Biaxial strain in the (100) plane required for a target band gap in Cs2Li2SiO4 (P-1)

Question: at which biaxial strain in the (100) plane does the band gap of Cs2Li2SiO4 (P-1) reach 3.945 eV, within 0.020 eV? The answer is obtained from PBE calculations in Quantum ESPRESSO 7.5. Calculations are available only at -3.6, -2.4, -1.2 and 0 %.

The first run, at 0 %, gives 3.816 eV. The value from the first run, taken at the outermost setting, was too low. This left one side of the range open, and −2.4 % was tried next, with the result 4.052 eV.

The straight line through the previous two results meets the target at roughly −1.3 %, so the next run is at −1.2 %, the closest setting available. It gives 3.937 eV. The deviation from the target 3.945 eV is within the tolerance, so the search stops here.